**Adjusting the minimum direct gap of Mo2SeS3 (single layer) by varying the strain along a shortest lattice vector under uniaxial stress**

The question here is which strain along a shortest lattice vector under uniaxial stress gives Mo2SeS3 (single layer) a minimum direct gap of 1.67 eV, to within 0.01 eV. Calculations with r2SCAN, run in GPAW, are used to answer it. Calculations are available only at the following settings: -1.5, -0.75, 0, +0.75 and +1.5 %.

Run 1 is made at 0 %. It gives 1.69 eV. This is too high. One run does not show which way to move, so a second run is made at -0.75 %. It gives 1.72 eV. The last two runs, joined by a straight line, point to roughly +0.50 %. The closest setting that can be used is +0.75 %, and it yields 1.66 eV. The deviation from the target is now within the tolerance. The search therefore ends after three runs.